The task is to find the biaxial strain in the (100) plane at which TiVO4 (Cmmm) has a density of 4.37 g/cm³, within 0.01 g/cm³. For this, calculations are made with MACE-MPA-0 in MACE. For this question, the settings at which runs can be carried out are -2.4, -1.6, -0.8 and 0 %, and no others.

At 0 %, the first run gives 4.26 g/cm³. A value that is too low has been obtained. As stretching a crystal usually lowers its density, the next run is made at -1.6 %. This run yields 4.36 g/cm³. This is within the tolerance, so the search is complete.